The search seeks, among 14 crystals that contain silicon, one with a minimum direct gap of 0.76 eV to within 0.10 eV, calculating each candidate in turn with PBEsol+D3(BJ) in GPAW. All structures are those obtained by prior relaxation with PBE. For each candidate the mean atomic mass is known beforehand:

```
candidate   structure  mean atomic mass (u)
SnSiO4           Cmmm                    35
MgSiN2         Pna2_1                    20
SiGeO4        P-42_1m                    27
SiO2           P3_221                    20
SiPbC2            R3m                    65
ZnAg2SiSe4        I-4                    78
Si3N4          P6_3/m                    20
SiS2            I-42d                    31
Si2SnO6          C222                    30
Mg2SiSnO6          Cm                    29
MgSiP2         Pna2_1                    29
SiC            P6_3mc                    20
SiGeN2O          P2_1                    29
SiGeO4           Cmmm                    27
```

In earlier results for crystals that contain silicon, those with a higher mean atomic mass mostly showed a smaller minimum direct gap. Candidates are chosen with this in mind.

Calculation begins with SiGeO4 (P-42_1m), whose minimum direct gap is 2.59 eV.

Too high, so the search turns to a higher mean atomic mass, choosing SnSiO4 (35 u), which gives 1.76 eV.

To lower the result, SiPbC2, with a higher mean atomic mass of 65 u, is calculated next: 0.71 eV.

It is thus the crystal sought, found after three runs.